**Finding a crystal with a given elastic constant C33 among crystals of space group P6_3/mmc**

Which of 11 crystals of space group P6_3/mmc comes to an elastic constant C33 of 207 GPa, within 10 GPa, is found by calculating the candidates one after another with PET-OMAD-S in UPET. Previous calculations have established the mean nearest-neighbour distance of every candidate. These values are collected in the following table.

```
candidate	mean nearest-neighbour distance (Å)
Ti3Al3C5	2.05
KNbO2	2.26
Sn2CS	2.53
WN2	1.62
Mg2CdPt	2.69
AlMo3C2	2.22
NaNbO2	2.19
LiNbO2	2.11
CoAgO2	1.95
Li3Bi	2.74
Hf4AlC3	2.34
```

Previous results for crystals of space group P6_3/mmc point to a pattern. Those with a larger mean nearest-neighbour distance tend to have a lower elastic constant C33, and this pattern steers the search. Starting with Hf4AlC3, we find an elastic constant C33 of 266 GPa. This is too high, so the next candidate should have a larger mean nearest-neighbour distance: Sn2CS, with 2.53 Å. It gives 210 GPa. With 210 GPa, Sn2CS meets the target of 207 GPa. The search took two runs.